Bulk modulus among crystals with the cubic perovskite structure

Among 11 crystals with the cubic perovskite structure, which one has a bulk modulus of 104.76 GPa, within 7.00 GPa? Calculations with LDA in GPAW 26.7.0 check one candidate at a time. Each candidate has a known formation energy from earlier calculations. See the table.

```
candidate  formation energy (eV/atom)
BaTiO3                         −3.479
HfSnO3                         −2.684
RbNiF3                         −2.314
YAlRh3                         −0.260
TaClF3                         −2.416
RbPbI3                         −1.211
BaZrO3                         −3.684
SrHfO3                         −3.678
SrGeO3                         −2.611
CsPbI3                         −1.290
BaSnO3                         −2.582
```

Among crystals with the cubic perovskite structure, earlier results link formation energy and bulk modulus. A higher formation energy mostly means a lower bulk modulus. We pick candidates on that basis.

We begin with SrHfO3 and get 187.93 GPa. That is too high. So a crystal with a higher formation energy is next: RbNiF3, with −2.314 eV/atom. It gives 105.10 GPa. The result meets 104.76 GPa. This is the crystal we sought, found after two runs.